The question here is which of 12 crystals that contain sulfur has an effective hole mass of 0.656 mₑ, to within 0.050 mₑ. I calculated the effective hole mass of the candidates one after another with r2SCAN+D3(BJ), using the unnamed code.

Table 1 lists the band gap of each candidate, taken from earlier calculations.

\begin{tabular}{lrr}
\hline
candidate & structure & band gap (eV) \\
\hline
Sn4SeS7 & P3m1 & 1.633 \\
ZrHf4Se8S2 & P3m1 & 0.613 \\
Cd3SeS2 & Imm2 & 1.341 \\
LiIn2AgS4 & I-4 & 1.780 \\
HfPtS4 & P2/m & 0.987 \\
HfSeS & C2/m & 0.898 \\
GaAg2BS4 & I-4 & 2.188 \\
Ga4Te2SeS & Cm & 1.038 \\
ZrTiSe2S2 & P3m1 & 0.325 \\
GaAg2BSe3S & P1 & 1.664 \\
W2MoSeS5 & Cm & 1.081 \\
Hg3BiSbS2Cl8 & Cm & 3.132 \\
\hline
\end{tabular}

For crystals that contain sulfur, previous results indicate that the effective hole mass is mostly larger when the band gap is larger. This guided my selection. I began with ZrHf4Se8S2 and found an effective hole mass of 0.295 mₑ. The value falls short of the target. I therefore chose a candidate with a larger band gap, namely HfPtS4 (0.987 eV), and obtained 0.675 mₑ. With this result inside the tolerance, I identified this crystal as the one sought.